Data on NaBiS2 (R-3m): biaxial strain in the (0001) plane and the resulting volume per atom

This section records a search for the biaxial strain in the (0001) plane that brings the volume per atom of NaBiS2 (R-3m) to 23.99 Å³, with a tolerance of 0.03 Å³. All runs use PBEsol in GPAW 26.7.0. Calculations are available only at the following settings: 0, +0.75, +1.5 and +2.25 %.

The search begins at 0 %, which gives 23.43 Å³.

The next run uses +0.75 % and gives 23.62 Å³. This choice follows from the value so far being too low, since stretching a crystal usually gives it more volume.

A linear estimate based on the last two runs gives about +2.21 %. Taking the nearest available setting, +2.25 %, the result is 24.00 Å³.

This is within the tolerance, and the search ends after three runs.